Searching crystals of four elements for one with the wanted minimum direct gap

I looked for one of 13 crystals of four elements with a minimum direct gap of 4.58 eV within 0.10 eV, calculating the candidates one by one with HSE06 in VASP 6.6.1. Here are the candidates with their mean atomic mass, which we already know:

| candidate | structure | mean atomic mass (u) |
|---|---|---|
| In4SeC2S | I-4 | 74.29 |
| MgSn2SeS2 | I4/mmm | 67.47 |
| Sr2CuAuO4 | C2/m | 62.47 |
| ScAgSeS | R3m | 65.96 |
| Al3Si5N9O | Pbcm | 20.19 |
| LuAl2BiO6 | P4/mmm | 53.39 |
| MgSnSbP | I2_12_12_1 | 73.94 |
| ZnCd4Te4Se | I-4m2 | 110.44 |
| ZnAg2SiTe4 | I-4 | 102.45 |
| La2AlInO6 | R-3 | 51.56 |
| AlBPN | P3m1 | 20.69 |
| Al3CuAs2Se2 | P-4m2 | 56.53 |
| Ga2CdSnAs4 | I-42m | 83.78 |

Among crystals of four elements, a higher mean atomic mass usually goes with a smaller minimum direct gap, at least in earlier results. That steered which candidates I picked. La2AlInO6 was calculated first and gave a minimum direct gap of 6.05 eV. Since the result is above the target, I picked In4SeC2S, whose mean atomic mass is higher, at 74.29 u. It came out at 1.31 eV. A straight line through the last two results puts the target at a mean atomic mass of about 58.61 u. Of those left, Al3CuAs2Se2 comes nearest with 56.53 u, and it gave 2.08 eV. The value falls short, which calls for a lower mean atomic mass. LuAl2BiO6, with 53.39 u, gave 4.58 eV. This crystal fits the target, so no further candidates needed checking.